For GaInHgSe4 (Aem2), we look for the pressure at which the lattice parameter a equals 8.0422 Å to within 0.0060 Å. Each run uses PBEsol in GPAW. The available runs cover 0, 0.5, 1 and 2 GPa and no other settings.

We start at 1 GPa and obtain 8.0101 Å.
Setting 0 GPa is tried next and gives 8.0802 Å. The choice follows from the last result being too low, since pressure usually shortens the lattice parameters.
Drawing a straight line through the last two points gives about 0.54 GPa. The nearest setting we can use, 0.5 GPa, yields 8.0431 Å.
That meets the target of 8.0422 Å within the tolerance. The search ends after three runs.